### Crystals that contain silicon: search for a given minimum direct gap

Among 10 crystals that contain silicon, we looked for a minimum direct gap of 1.3 eV to within 0.1 eV, calculating one candidate at a time with PBEsol0 in PySCF 2.15.1. Before these calculations, all structures had already been relaxed with r2SCAN.

The table below gives the known mean atomic mass of each candidate.

| candidate | mean atomic mass (u) |
|---|---|
| SiGe (zinc blende) | 50 |
| RuSi (P2_13) | 65 |
| SiGe2C3 (P3m1) | 35 |
| Si7Sn (Amm2) | 39 |
| SiGeO4 (Cmmm) | 27 |
| SiC (P-6m2) | 20 |
| SiSn (P-6m2) | 73 |
| FeSi (P2_13) | 42 |
| SiSn (zinc blende) | 73 |
| SiGe (P-6m2) | 50 |

The choice followed earlier results for crystals that contain silicon, in which a higher mean atomic mass was mostly accompanied by a smaller minimum direct gap.

The search began with RuSi. Its minimum direct gap was 1.5 eV. This was too high, so a crystal with a higher mean atomic mass came next: SiSn (P-6m2), whose mean atomic mass is 73 u. It gave 1.3 eV. So this was the crystal in question, found after two runs.